### Picking one of the point defects in crystals that contain germanium by its maximum gap near the Fermi level

We search 9 point defects in crystals that contain germanium for a maximum gap near the Fermi level of 1.097 eV, allowing a deviation of 0.100 eV. The calculations, one candidate at a time, use LDA in VASP 6.6.1.

Earlier calculations already give the distance to the site's neighbours for each candidate, as listed in the following table.

| candidate | crystal structure | defect | mean distance to neighbours (Å) |
|---|---|---|---|
| Zn2GeSnO6 | R3 | Au-doped, cell of 40 atoms | 2.13 |
| Si2GeO6 | C2 | In-doped, cell of 36 atoms | 2.00 |
| Ge3N4 | Fd-3m | V-doped, cell of 28 atoms | 1.87 |
| Si3GeO8 | C2/m | B-doped, cell of 36 atoms | 1.91 |
| SiGeSn2O8 | C2/m | Sb-doped, cell of 36 atoms | 2.02 |
| GeSn3O8 | Immm | Bi-doped, cell of 24 atoms | 2.15 |
| ZnGeP2 | I-42d | Ga-doped, cell of 32 atoms | 2.32 |
| Zn4Si3GeN8 | P-4 | B-doped, cell of 32 atoms | 1.62 |
| GeSb2Te3Se | – | 25% Sn, sheet | 3.05 |

Since earlier results for point defects in crystals that contain germanium show that those with a larger distance to the site's neighbours mostly have a smaller maximum gap near the Fermi level, we let the distance to the site's neighbours guide our choice. The calculation for Sb-doped SiGeSn2O8, our first candidate, yields 1.261 eV. Because the value is above the target, we look for a larger distance to the site's neighbours and take Au-doped Zn2GeSnO6 (2.13 Å). Its result is 1.001 eV. With this result the search is over, because this crystal is the one being sought.